Among 13 crystals of four elements, we looked for a formation energy of -0.62 eV/atom, within 0.10 eV/atom. The formation energy was computed with PBEsol in Quantum ESPRESSO for one candidate at a time.

For each candidate, the mean nearest-neighbour distance is known from earlier calculations, as shown in the following table.

```
candidate           mean nearest-neighbour distance (Å)
AlGaInSb3 (P3m1)                                   2.68
NaLaMoO5 (P4/nmm)                                  2.04
Nb2VRu3Si3 (Amm2)                                  2.47
Ba2ZrHfO6 (Fm-3m)                                  2.26
MnPbAsP (P3m1)                                     2.39
Ca2TiFeO6 (P4/mmm)                                 2.02
BaHfFe2O6 (P4/mmm)                                 2.01
LiLaGeP2 (Pmmm)                                    2.60
RbScTiO4 (I4mm)                                    2.10
Al3GaSb3P (Amm2)                                   2.52
BaSrCa2F8 (P2/m)                                   2.39
Al3InAs3N (Cm)                                     2.16
AlCuIrRu (P4mm)                                    2.53
```

Among crystals of four elements, a larger mean nearest-neighbour distance mostly goes with a higher formation energy, according to earlier results. This trend guided the search.

The first calculation, for RbScTiO4, gives -2.73 eV/atom.

The value is too low. The next candidate, Nb2VRu3Si3, has a larger mean nearest-neighbour distance of 2.47 Å and gives -0.63 eV/atom.

Its value matches -0.62 eV/atom within the tolerance, so this crystal is the one we looked for.